Among 13 crystals of four elements, a crystal with a maximum zone-centre phonon frequency without LO shift of 501.3 cm⁻¹, within 30.0 cm⁻¹, is sought. Calculations with PET-MAD-S 1.6 in UPET are carried out for one candidate after another.

For each candidate, the volume per atom had already been calculated. These values are collected in the table below.

| candidate | volume per atom (Å³) |
|---|---|
| K2TlWF6 (Fm-3m) | 19.797 |
| CdSnTeSe (P4/mmm) | 27.661 |
| CsCd4AsN2 (P4/mmm) | 22.375 |
| BaHfGeCl (R3m) | 26.687 |
| Ga2CuAuS4 (I-4) | 19.866 |
| Zr2Hf2SeS7 (Cm) | 23.869 |
| ZrHf2TiN4 (I-4m2) | 11.326 |
| ZrWMo2N4 (P2/m) | 10.575 |
| ScIn2BN4 (Pm) | 12.735 |
| Mg2Ag2CS (P4mm) | 17.783 |
| GaIn2B3N6 (Cm) | 9.555 |
| LiNiIO6 (P312) | 10.877 |
| BaZn2AsP (P4mm) | 26.009 |

Among crystals of four elements, a larger volume per atom has mostly been found together with a lower maximum zone-centre phonon frequency without LO shift in earlier results, and the selection was guided accordingly. The first candidate is ZrWMo2N4, and its maximum zone-centre phonon frequency without LO shift comes out as 570.5 cm⁻¹. Since the value is too high, a candidate with a larger volume per atom is chosen. ScIn2BN4 (12.735 Å³) gives 1028.1 cm⁻¹. The result for ScIn2BN4 has moved away from the target, against the rule of thumb, so the volume per atom is not all that counts. The search is continued. A crystal with a larger volume per atom is required, as the last value is too high. BaZn2AsP, whose volume per atom is 26.009 Å³, yields 299.8 cm⁻¹. A straight line through the last two results puts the target at a volume per atom of about 22.336 Å³. Of the remaining candidates, CsCd4AsN2 comes closest (22.375 Å³), and it gives 340.7 cm⁻¹. The last value lies below the target. Moving to a smaller volume per atom, K2TlWF6 (19.797 Å³) is calculated, and 507.5 cm⁻¹ is obtained. The target 501.3 cm⁻¹ is thereby met, so this crystal was taken as the one looked for.